Volume per atom of Al2GaInO6 (R3) as a function of biaxial strain in the (0001) plane

Task: find the biaxial strain in the (0001) plane at which Al2GaInO6 (R3) has a volume per atom of 9.92 Å³, give or take 0.02 Å³. Each run uses PET-OMAD-S+D3(BJ) in UPET. The available settings are 0, +1, +2 and +3 %. No others can be run.

A first calculation at 0 % gives 9.56 Å³. The current value is too low. It is known that stretching a crystal usually gives it more volume. This points towards +1 %, which gives 9.67 Å³.

A linear estimate from the last two points puts the target near +3.3 %. We run at +3 %, the closest setting on offer, and get 9.93 Å³. That lies within the tolerance. The search is complete after three runs.